# Search among crystals of space group R3 for a target band gap

We look for a crystal among 11 crystals of space group R3 with a band gap of 1.923 eV, to within 0.100 eV. Each run covers one candidate, with rev-vdW-DF2 in VASP.

Earlier calculations give the following formation energy for the candidates:

\begin{tabular}{lr}
\hline
candidate & formation energy (eV/atom) \\
\hline
Ge3SnO6 & -1.559 \\
TiTaSnS6 & -1.008 \\
Mo2GeSnTe6 & 0.048 \\
MgGeSn2O6 & -1.852 \\
TiMnI6 & -0.934 \\
MgSi2GeO6 & -2.469 \\
ZrPtMoSe6 & -0.600 \\
CrRuBr3Cl3 & -0.859 \\
VCrCl6 & -1.329 \\
MnPbCl6 & -1.113 \\
Mn2P2Se3S3 & -0.340 \\
\hline
\end{tabular}

Among crystals of space group R3, a higher formation energy has mostly gone with a smaller band gap in earlier results, and the choice follows this.

We start with TiMnI6. Its band gap comes out as 0.264 eV. This is too low, so next is a crystal with a lower formation energy: MgGeSn2O6, with −1.852 eV/atom. It gives 1.886 eV. This crystal fits the target within tolerance, so the search stops here.